At which pressure does the density of Si2Ge2Sn (R3m) come to 4.662 g/cm³, within 0.010 g/cm³? Calculations with r2SCAN in the unnamed plane-wave code answer this. Runs are available only at the following settings: 0, 1, 2 and 4 GPa.

Starting at 0 GPa, the calculation gives 4.438 g/cm³.

Going to 1 GPa is the natural next step, because the value is too low and pressure raises the density. The run at 1 GPa gives 4.499 g/cm³.

Drawing a straight line through the last two results puts the target near 3.7 GPa. The closest setting on offer is 4 GPa, and it gives 4.666 g/cm³.

This is close enough to 4.662 g/cm³, so no further runs are needed.